# Finding the biaxial strain in the (0001) plane that gives Si7Sn3 (R3m) a desired density

For Si7Sn3 (R3m), the biaxial strain in the (0001) plane is sought at which its density comes to 3.959 g/cm³, within 0.007 g/cm³, by means of PBEsol calculations performed with the unnamed plane-wave code. Calculations are available only at -2.4, -1.6, -0.8 and 0 %, so the answer can be given only in terms of these settings.

A first calculation at -1.6 % gives a value of 3.910 g/cm³. It is established that stretching a crystal usually lowers its density. As the value found up to this point is too low, the search continued at -2.4 %, where the calculation gave 3.957 g/cm³. The result is thus within the tolerance, which concludes the search after two runs.